# Search among crystals of space group Pmm2 for a target effective electron mass

Among 13 crystals of space group Pmm2, one with an effective electron mass of 0.191 mₑ within 0.020 mₑ is searched for. Each candidate is calculated in turn with PBE using GPAW. Values of minimum direct gap already calculated for the candidates are collected in the following table.

```
candidate,minimum direct gap (eV)
MgCd2SnS4,1.726
B4P3N,0.703
Ba3Ti2SnO9,2.508
Al2In2SbAs2P,0.398
MgCd2SnO4,1.711
MgZn3O4,1.179
MgZn3S4,2.268
Al4SbAs3,0.907
MgCd2SnSe4,1.386
Na2Ag2BrCl3,2.275
YAgSO,1.159
Ba3ZrTi2O9,2.563
BaSn2PbO6,1.352
```

Earlier results for crystals of space group Pmm2 show that those with a larger minimum direct gap mostly have a larger effective electron mass. This is used to guide the choice of candidates. First, MgCd2SnS4 is calculated. Its effective electron mass is 0.393 mₑ. Since the value is too high, MgZn3O4 is calculated next for its smaller minimum direct gap of 1.179 eV. The result is 0.204 mₑ. MgZn3O4 meets the target of 0.191 mₑ with 0.204 mₑ, after two runs.